**Finding a crystal with a chosen band gap among crystals of four elements**

Consider 13 crystals of four elements. Using G0W0@PBEsol in VASP 6.6.1, we calculate the band gap candidate by candidate until one reaches 3.2 eV within 0.1 eV. The crystal structures used here had been relaxed beforehand with another method, r2SCAN. For each candidate we already know the mean atomic mass, as shown in the following table.

| candidate | structure | mean atomic mass (u) |
|---|---|---|
| TiSi2GeO8 | P-1 | 25.4 |
| Be2InCuS4 | I-42m | 40.6 |
| AlGa2As2P | Pm | 57.9 |
| MgBe4CdTe6 | P3 | 78.2 |
| Al2In2AsP3 | Amm2 | 56.4 |
| Ti2AlCuO6 | R3 | 28.2 |
| BaZrAl2O6 | P4/mmm | 37.9 |
| Sr2HfTiO6 | Fm-3m | 49.8 |
| K2TaNbO6 | P4/mmm | 44.8 |
| Mg2HgPbSe4 | P3m1 | 96.5 |
| ZrAl2PbO6 | P4/mmm | 44.8 |
| Al2InAs2P | I-4m2 | 58.3 |
| ZrTeH2O6 | R-3 | 31.7 |

For crystals of four elements, earlier results indicate that mean atomic mass and band gap mostly run against each other. A higher mean atomic mass tends to mean a smaller value of band gap, and we let this steer the search.

For TiSi2GeO8, our first candidate, the result is 3.9 eV. Since the result is too high, we choose BaZrAl2O6, whose mean atomic mass of 37.9 u is higher. The calculation gives 3.1 eV. With this result the search ends, since the crystal matches the target of 3.2 eV.